The goal is a density of 3.504 g/cm³, with a tolerance of 0.500 g/cm³. We go through 15 crystals of two elements one at a time and calculate the density with SevenNet-0 in SevenNet 0.13.0. For all candidates, the mean atomic mass is available beforehand, as listed below.

\begin{tabular}{lrr}
\hline
candidate & structure & mean atomic mass (u) \\
\hline
AlPd & CsCl type & 66.70 \\
La2O3 & P-3m1 & 65.16 \\
TaW3 & Fm-3m & 183.12 \\
W5Ge3 & P6\_3/mcm & 142.14 \\
Ta3Nb & P4/mmm & 158.94 \\
FeAs4 & C2/c & 71.11 \\
Si11Ge & Pmm2 & 31.80 \\
Si5Ge3 & R3m & 44.79 \\
HfS & WC type & 105.28 \\
Cr3Rh & Pm-3n & 64.72 \\
AlAs & rock salt & 50.95 \\
SiSn & R-3m & 73.40 \\
MgSe & zinc blende & 51.64 \\
Pt2Si3 & P6\_3/mmc & 94.88 \\
PtGe & Pnma & 133.86 \\
\hline
\end{tabular}

The choice follows a trend in earlier results for crystals of two elements: where the mean atomic mass is higher, the density is mostly higher as well.

The first candidate is Pt2Si3, with a density of 9.690 g/cm³. To bring the result down toward the target, we choose a lower mean atomic mass: Si11Ge with 31.80 u, giving 2.559 g/cm³. The last two results suggest, by a linear estimate, a mean atomic mass of about 40.16 u, so the next candidate is Si5Ge3 (44.79 u). Its result is 3.465 g/cm³. This crystal is the one the search looks for, so the search ends here.